# How I found the pressure for a chosen mean nearest-neighbour distance in Ge11Sn5 (P3m1)

At what pressure does Ge11Sn5 (P3m1) reach a mean nearest-neighbour distance of 2.5137 Å, within 0.0020 Å? I worked it out with PBEsol calculations in GPAW. Keep in mind that I can only compute at 0, 1, 2 and 3 GPa.

First I tried 0 GPa. That gives 2.5261 Å. At this point the value is too high. Since pressure usually brings the atoms closer together, I moved to 1 GPa, which gave 2.5130 Å. That is within the tolerance, so I stopped there. For exactly 2.5137 Å, interpolation between the runs gives about 0.95 GPa.